## Finding the pressure that gives In2Ag (I4/mmm) a chosen mean nearest-neighbour distance

Our goal: tune the pressure until the mean nearest-neighbour distance of In2Ag (I4/mmm) comes to 3.031 Å, to within 0.001 Å. Each run is a PBE calculation done in GPAW 26.7.0. The settings we can run are 0, 0.5, 1, 1.5 and 2 GPa, and those are the only ones available to us.

The first run is at 0 GPa, and it gives 3.054 Å.

Here the physics tells us where to go: pressure usually brings the atoms closer together. Our value is too high, so we step to 1 GPa and get 3.039 Å.

From the last two runs, a linear estimate says about 1.53 GPa. We go to 1.5 GPa, as close as we can get, and the result is 3.032 Å.

That is within the tolerance, and the search stops after three runs.

Laid out in order, the runs look like this.

| pressure (GPa) | mean nearest-neighbour distance (Å) |
|---|---|
| 0 | 3.054 |
| 1 | 3.039 |
| 1.5 | 3.032 |